Calculations with PET-MAD-S 1.6, run in UPET, are used to find the biaxial strain in the (001) plane at which ZrTi3N4 (Cmmm) has an in-plane stress of 4.1 GPa to within 0.8 GPa. No settings other than -1.6, -0.8, +0.8 and +1.6 % are available for calculation.

Starting at -0.8 % gives -3.9 GPa. So far the value is too low. It is known that more stretching needs more tensile stress. Accordingly, +0.8 % is tried next and gives 3.6 GPa. That is close enough to 4.1 GPa, and the search finishes here.